Searching hydrogen interstitials in crystals that contain titanium for a given defect formation energy

One of 16 hydrogen interstitials in crystals that contain titanium is to be found whose defect formation energy is −0.50 eV, to within 0.08 eV. r2SCAN calculations in VASP 6.6.1 treat one candidate at a time. From earlier calculations, the candidates have the following maximum shifts of a host atom:

```
candidate   crystal structure                            defect  max. shift of a host atom (Å)
Ti2N                 P4_2/mnm  H interstitial, cell of 25 atoms                            0.0
TiSi                     Pnma  H interstitial, cell of 33 atoms                            0.1
ScTi2Pt9               P4/mmm  H interstitial, cell of 25 atoms                            0.1
Ti3Sb                   Pm-3n  H interstitial, cell of 33 atoms                            0.0
Ti5SiN8                   I-4  H interstitial, cell of 29 atoms                            0.1
TiWMoC2                   R3m  H interstitial, cell of 36 atoms                            0.1
TiCoSb           half-Heusler  H interstitial, cell of 25 atoms                            0.1
TiAl3                  I4/mmm  H interstitial, cell of 37 atoms                            0.1
Ti                        hcp  H interstitial, cell of 37 atoms                            0.0
HfTiW2O8                 Cmm2  H interstitial, cell of 25 atoms                            0.4
TiH                 rock salt  H interstitial, cell of 55 atoms                            0.2
TiTaMo2Si8               C222  H interstitial, cell of 25 atoms                            0.2
HfTiO4                     Pc  H interstitial, cell of 25 atoms                            0.3
TiAl2                    Pmmn  H interstitial, cell of 25 atoms                            0.1
TiCd2SnO6                  R3  H interstitial, cell of 41 atoms                            0.4
TiZn2O4                P4_322  H interstitial, cell of 29 atoms                            0.3
```

Guide: among hydrogen interstitials in crystals that contain titanium, earlier results link a larger maximum shift of a host atom with a higher defect formation energy in most cases.

The H interstitial in TiSi is calculated first and gives 0.23 eV. Since the value is too high, the next candidate has a smaller maximum shift of a host atom: the H interstitial in Ti2N, with 0.0 Å. Result: −0.48 eV. With this result the target −0.50 eV is met, and this crystal is the answer.